Selecting from films with (110) faces that contain selenium by ionisation energy

This search goes through 10 films with (110) faces that contain selenium to find one with an ionisation energy of 6.6 eV within 0.1 eV. The calculations use PBE0@PBE in GPAW, one crystal at a time. The geometries were taken from an earlier relaxation with PBEsol.

Earlier calculations provide the band gap for every candidate, as summarised below.

```
candidate        crystal structure                     film  band gap (eV)
Pb3TeSe2(110)               I4/mmm                    9.3 Å           1.66
Zn2TeSe(110)                     –   8 Å, Te at the surface           3.28
Pb3SeS2(110)                I4/mmm                   11.9 Å           2.17
Cd2As2SeO6(110)                  –  11 Å, Se at the surface           3.56
Pb2SeS(110)                 P4/mmm                    6.0 Å           2.64
MgCdSe2(110)                 I-42d                    8.5 Å           3.62
GaAgSe2(110)                 I-42d                    6.3 Å           2.93
Pb3Te2Se(110)               I4/mmm                    9.5 Å           1.72
In2Se3(110)                   Imm2                    7.7 Å           2.98
ZnSe2(110)                    Pa-3                    4.4 Å           2.71
```

Among films with (110) faces that contain selenium, a larger band gap has mostly gone together with a higher ionisation energy in earlier results. The search uses this as a guide.

The search begins with Cd2As2SeO6(110). Its calculated ionisation energy is 7.5 eV.

The result lies above the target. We therefore move to a smaller band gap and calculate GaAgSe2(110) (2.93 eV), which yields 6.8 eV.

A straight line through the last two results places the target at a band gap of about 2.75 eV. The closest remaining candidate is ZnSe2(110) (2.71 eV), which gives 6.3 eV.

The search was stopped after three runs. Its rule, together with the values obtained, points to a band gap somewhere between 2.71 eV and 2.93 eV, and no untried candidate lies there. The closest result was the one for GaAgSe2(110), which gave 6.8 eV.